The question here is which of 11 crystals of space group P6_3mc has a shear modulus of 63.02 GPa to within 3.00 GPa. We calculate the shear modulus candidate by candidate with PBE, using GPAW.

Each candidate's mean nearest-neighbour distance is already available from earlier calculations, and we list these values here.

\begin{tabular}{lr}
\hline
candidate & mean nearest-neighbour distance (Å) \\
\hline
NaSnSb & 3.050 \\
NbAlC2 & 2.013 \\
Ga2InSb3 & 2.722 \\
WSiC2 & 1.942 \\
NbGaC2 & 2.028 \\
VGaC2 & 1.925 \\
GeSiC2 & 1.919 \\
ZnS & 2.356 \\
TaGaC2 & 2.035 \\
SiPbC2 & 1.984 \\
ZnHgS2 & 2.416 \\
\hline
\end{tabular}

In earlier results for crystals of space group P6_3mc, candidates with a larger mean nearest-neighbour distance mostly had a lower shear modulus, so we let the mean nearest-neighbour distance steer the search. First in line is NbGaC2. Its shear modulus is 57.63 GPa. Being below the target, this calls for a candidate with a smaller mean nearest-neighbour distance. NbAlC2, at 2.013 Å, gives 64.00 GPa. This is close enough to 63.02 GPa to satisfy the tolerance, and we take this crystal as the result.